Among 13 crystals that contain zirconium, which one has a c-axis Drude plasma energy of 4.88 eV, to within 0.10 eV? Each candidate is calculated in turn with r2SCAN, using the unnamed code.

The following table gives the volume per atom for each candidate, as found in earlier calculations.

```
candidate  structure  volume per atom (Å³)
ZrHfCN          P3m1                  12.3
Zr2PdSb3       P-4m2                  22.5
ZrVC2           R-3m                  10.9
ZrTaCN           R3m                  11.7
ZrCu2Si2      I4/mmm                  14.2
ZrGa3         I4/mmm                  17.2
ZrAg          P4/nmm                  20.0
ZrP2          P6/mmm                  16.4
ZrHfC2         P-6m2                  12.7
Zr2PC          P-3m1                  15.7
Zr2HfCN2       P-3m1                  12.3
ZrNbN2         P-6m2                  11.3
ZrNbN           P3m1                  14.9
```

In earlier results for crystals that contain zirconium, crystals with a larger volume per atom have usually had a lower c-axis Drude plasma energy. The search makes use of this trend.

1. For ZrTaCN, the first candidate, the calculated c-axis Drude plasma energy is 5.30 eV.
2. Since the value is too high, we try ZrHfC2, whose volume per atom is larger at 12.7 Å³. The result is 4.97 eV.

The target of 4.88 eV is met within the tolerance, so this is the crystal we wanted.